The aim is to find which of 12 crystals that contain gallium has a minimum direct gap of 1.16 eV, within 0.10 eV. The minimum direct gap is calculated for one candidate at a time, with r2SCAN in GPAW 26.7.0. Structural relaxation preceded these calculations and was done with LDA.

The table below gives the known mean atomic mass for every candidate.

```
candidate   structure  mean atomic mass (u)
GaAlN2          P-4m2                 31.18
Al2GaInSe6         R3                 71.23
AlGaIn2O6          R3                 42.23
GaInP2          P-4m2                 61.62
GaInP2         Pmn2_1                 61.62
NaGaF4           R-3m                 28.12
Ga3SbAsP         Imm2                 72.80
Ga2Te3             Cc                104.45
GaIn5P6            Pm                 69.14
GaInN2         Pmn2_1                 53.14
ScGaIn2O6          R3                 44.03
GaP          wurtzite                 50.35
```

Within crystals that contain gallium, earlier results show a trend. Those whose mean atomic mass is higher mostly have a minimum direct gap that is smaller. This trend guides which candidate is taken next.

1. The search starts with NaGaF4, which gives 5.79 eV.
2. The result is above the target. The next candidate, Ga2Te3, has a higher mean atomic mass of 104.45 u and gives 0.93 eV.
3. A result that is too low calls for a lower mean atomic mass. The candidate Ga3SbAsP has 72.80 u. It yields 0.85 eV.
4. The result for Ga3SbAsP runs against the expected trend. Thus the mean atomic mass is not the only factor. Since the result is too low, GaIn5P6 is chosen next for its lower mean atomic mass of 69.14 u. It yields 1.22 eV.

The target was 1.16 eV, and this result lies within the tolerance. This crystal is therefore the one that was sought.